The question is which of 10 crystals that contain barium reaches a volume per atom of 12.0 Å³, within 0.6 Å³. I compute the candidates one by one with PBEsol in VASP 6.6.1. The mean atomic mass of each candidate is already known and is listed below.

| candidate | structure | mean atomic mass (u) |
|---|---|---|
| BaWO4 | Cmcm | 64.2 |
| BaYSiH | P-6m2 | 63.8 |
| Ba2LiScO4 | P4/mmm | 48.8 |
| BaNa2MgP2O8 | P-3m1 | 28.4 |
| BaAg2Se2 | I4/mmm | 102.2 |
| Ba2GePbO6 | P4/mmm | 65.0 |
| BaBrClO6 | Cc | 38.7 |
| Ba2Mg4Sb3As | Cm | 81.2 |
| BaMnO3 | R3m | 48.1 |
| BaInP | P6_3/mmc | 94.4 |

Among crystals that contain barium, those with a higher mean atomic mass have mostly shown a larger volume per atom in earlier results. I relied on this when selecting candidates.

The first candidate is BaInP, with a volume per atom of 28.5 Å³.

To bring the value down, I pick BaBrClO6, with a lower mean atomic mass (38.7 u), and get 17.6 Å³.

The result is too high. I move to a lower mean atomic mass and try BaNa2MgP2O8 (28.4 u), which gives 12.1 Å³.

So this crystal is the one I was looking for, found after three runs.